This search covers 8 crystals that contain aluminium. The goal is a minimum direct gap of 1.128 eV, within 0.100 eV. Each candidate is calculated in turn with PBE in Quantum ESPRESSO. Before these calculations, all structures had been relaxed with PBEsol. Below is the mean atomic mass of each candidate, known before the search.

| candidate | mean atomic mass (u) |
|---|---|
| Ga3AlAs4 (P-43m) | 67 |
| Sc4AlN5 (R-3m) | 28 |
| LuScAl2O6 (P-3m1) | 37 |
| ScAl2BiO6 (I-42m) | 40 |
| Al4GaInN6 (Cm) | 31 |
| AlIn3O6 (R3) | 47 |
| LaAlH6 (R-3m) | 21 |
| NbAlO4 (P2/c) | 31 |

Candidates are chosen with one trend in mind. In earlier results for crystals that contain aluminium, those with a higher mean atomic mass mostly show a smaller minimum direct gap.

Candidate one is LuScAl2O6. Its calculated minimum direct gap is 4.393 eV.

This is too high. So a crystal with a higher mean atomic mass is next: Ga3AlAs4, with 67 u. It gives 0.807 eV.

This is too low. So a crystal with a lower mean atomic mass is next: AlIn3O6, with 47 u. It gives 1.922 eV.

Result: none found. The mean atomic mass sought lies between 47 u and 67 u, judging by the search rule and the data gathered. Every candidate inside that window has already been tried. The best result belongs to Ga3AlAs4, at 0.807 eV.